Sought is the biaxial strain in the plane normal to [111] at which KBr (rock salt) has a shortest interatomic distance of 3.293 Å (within 0.002 Å). Calculations with PBEsol in the unnamed plane-wave code are used for this. Runs can be performed at the following settings only: -1.25, 0, +0.83, +1.67 and +2.08 %.

The search is started at +2.08 %, where 3.296 Å results. Because stretching a crystal usually moves its atoms apart, a value that is too high indicates on which side the next setting should lie. The setting +0.83 % was taken and yielded 3.283 Å.

Linear estimation from the last two runs points to about +1.79 %, so +1.67 % is used as the nearest setting. This yields 3.292 Å. The result lies close enough to the target, and no further runs are needed. In total, three runs were made.